We look for the biaxial strain in the (001) plane that gives Al2Ga3InN6 (Cm) a volume per atom of 11.88 Å³, within 0.03 Å³, using PBE calculations in the unnamed plane-wave code. The available runs cover -2, -1, 0, +1 and +2 % and nothing in between.

At 0 %, the first calculation yields 12.03 Å³. It is known that stretching a crystal usually gives it more volume. With the current value too high, the search moves to -1 % and obtains 11.88 Å³. This lies close enough to the target to end the search.